# Finding the share of Si replaced by Sn that gives Si (diamond) a desired volume per atom

This section seeks the share of Si replaced by Sn at which Si (diamond) attains a volume per atom of 19.8 Å³, to within 0.7 Å³, using PET-OMAD-S as implemented in UPET. Calculations are available only at 0, 25, 50, 87.5 and 100 %, so the answer can be given only in terms of these settings.

Starting at 25 %, the first run returns 23.2 Å³. The value lies above the target, but one run alone cannot show which way to go, and a second run at 0 % therefore follows. It gives 20.1 Å³. This falls within the tolerance around the target of 19.8 Å³, so the search closes after two runs.